For SnO (P4/nmm), the aim was to find the share of O replaced by N at which the density of states near the Fermi level came to 0.173 states/eV per atom, to within 0.007 states/eV per atom. This was done by calculations with r2SCAN+D3(BJ), using VASP. No settings other than 0, 5, 12.5 and 25 % could be used for the runs.

The search began at 12.5 %, where the value came out at 0.102 states/eV per atom. The value was too low. Since one run alone did not indicate the direction, a second one followed at 25 %, giving 0.176 states/eV per atom. The result was therefore close enough to the target of 0.173 states/eV per atom, and no further runs were made. Exactly 0.173 states/eV per atom would have required a setting of about 24.49 %, as interpolated between the runs.